# A target minimum direct gap among crystals of space group P4mm

Our search covers 14 crystals of space group P4mm. The target is a minimum direct gap of 1.2 eV with a tolerance of 0.1 eV. Each step is one calculation with WC in Quantum ESPRESSO. These results rest on structures relaxed with PBEsol, which is another method than the one used here. The mean atomic mass of every candidate is known beforehand and is shown below.

| candidate | mean atomic mass (u) |
|---|---|
| Ba2TiPbO6 | 62.6 |
| K2Ag2TeSe | 83.4 |
| BaSrTi2O6 | 41.7 |
| SrHfS3 | 72.5 |
| CaTi3Pb2O9 | 49.5 |
| NaNbO3 | 32.8 |
| TiPbTeO2 | 82.9 |
| TiPbSO2 | 63.8 |
| BaTiO3 | 46.6 |
| PbTiO3 | 60.6 |
| BaHfS3 | 82.4 |
| SrZrTiPbO6 | 53.0 |
| CaSn3Pb2O9 | 63.6 |
| Ba2ZrTiO6 | 51.0 |

For crystals of space group P4mm, earlier results suggest a pattern. Where the mean atomic mass is higher, the minimum direct gap is mostly smaller. We let this guide the search.

First in line is Ba2ZrTiO6. The calculated minimum direct gap is 2.5 eV. That is too high, so next we pick a crystal with a higher mean atomic mass: BaHfS3, at 82.4 u. It gives 0.9 eV. From the last two points, a straight line gives a mean atomic mass of about 76.5 u for the target. We pick SrHfS3, whose mean atomic mass of 72.5 u is nearest, and obtain 1.2 eV. This is within the tolerance of the target, so this crystal is the one we were looking for.